Here is a search problem. For NiSi (Pnma), at which share of Ni replaced by Pt does the formation energy come to -0.53 eV/atom within 0.01 eV/atom? The runs use r2SCAN in the unnamed code. Keep in mind that results can be obtained for 0, 25, 50, 75 and 100 % only, so those are the settings we can check.

Our first try is at 0 %, and it comes out at -0.48 eV/atom. We began at one end of the range and got a value above the target. The search can only continue in one direction now. Trying 25 % gives -0.53 eV/atom. This meets the target of -0.53 eV/atom within the tolerance, which took two runs in all.